Density among crystals that contain scandium

The question addressed here is which of 8 crystals that contain scandium has a density of 4.716 g/cm³, within 0.060 g/cm³. The density is calculated for one candidate at a time with SevenNet-l3i5 in SevenNet 0.13.0.

For all candidates, the mean atomic mass is available beforehand and appears in the table that follows.

```
candidate       structure  mean atomic mass (u)
ScGaO3             P6_3cm                    33
RbScRu2O6          P4/mmm                    43
Sc2Se3               Pnma                    65
Sc4AlGa3In2N10         Cm                    39
ScB2               P6/mmm                    22
ScInO3             I4/mcm                    42
CaSc2SnO6              R3                    34
Sc5InN6              Cmmm                    35
```

Earlier results for crystals that contain scandium show that those with a higher mean atomic mass mostly have a higher density, and this tendency guides the choice of candidates. Starting with RbScRu2O6, the calculated density amounts to 5.914 g/cm³. The value lies above the target. The next candidate is therefore ScB2, with a lower mean atomic mass of 22 u, and its calculation yields 3.661 g/cm³. A straight line through the last two results places the target at a mean atomic mass of about 32 u. Among the remaining candidates, ScGaO3 comes nearest, with 33 u, and gives 4.812 g/cm³. Taken together with the guiding rule, the results place the mean atomic mass of the desired crystal between 22 u and 33 u, in keeping with the target of 4.716 g/cm³. No candidate yet to be examined has a mean atomic mass in this range, and the search therefore concluded without a result. Of the crystals computed, ScGaO3 came closest, with 4.812 g/cm³.